This search looks for the biaxial strain in the (0001) plane that gives GaIn3TeSe3 (P3m1) a volume per atom of 30.8 Å³, within 0.1 Å³. Each run is a calculation with PBE+D3(BJ) in CP2K. The calculations could be run only at -2.4, -1.2, 0, +1.2 and +2.4 %.

A first run at 0 % returns 29.9 Å³. The value stands too low at this point. Because stretching a crystal usually gives it more volume, the right move is clear. The search goes to +2.4 %. There it finds 30.8 Å³. This meets the target closely enough, and the search ends.